For ScTiCu2 (P4/mmm), the mean nearest-neighbour distance depends on the biaxial strain in the (001) plane. Runs with PBEsol in VASP are used to find where it equals 2.652 Å, within 0.001 Å. Calculations can be run only at the settings -3.6, -2.4, -1.2 and 0 %.

The first run, at 0 %, gives 2.661 Å.
The current value is too high. Since stretching a crystal usually moves its atoms apart, the setting should move accordingly. The next run uses −1.2 %. Its value is 2.652 Å.
This value is close enough to the target of 2.652 Å. No further run is needed.